We want the density of ZnS (zinc blende) at 4.038 g/cm³, within 0.010 g/cm³. Calculations with PBE in Quantum ESPRESSO tell us which pressure achieves this. We restrict the search to 0, 2, 4 and 6 GPa, since these are the only settings at which a run is possible.

We start with 2 GPa and obtain 4.138 g/cm³. The last value is too high, and pressure raises the density. So we step to 0 GPa, where the calculation returns 4.032 g/cm³. With this value inside the tolerance, the search is complete after two runs.